The question is at which pressure the band gap of TlCl (rock salt) comes to 2.23 eV, within 0.08 eV. It was answered by calculations with PBEsol using the unnamed code. The settings available for the runs are limited to -2, -1, 0, 3, 15 and 100 GPa.

A first run was made at −2 GPa and gave 2.49 eV. Since the first run, at the outermost setting, gave too high a value, only one direction was left open. Accordingly, 0 GPa was examined next, and 2.09 eV was obtained. By a linear estimate, the target is reached at about −0.7 GPa. The run at the nearest setting, −1 GPa, yielded 2.28 eV. This result is within the tolerance, so the search was concluded.

The table below gives every run in the sequence in which it was carried out.

| pressure (GPa) | band gap (eV) |
|---|---|
| −2 | 2.49 |
| 0 | 2.09 |
| −1 | 2.28 |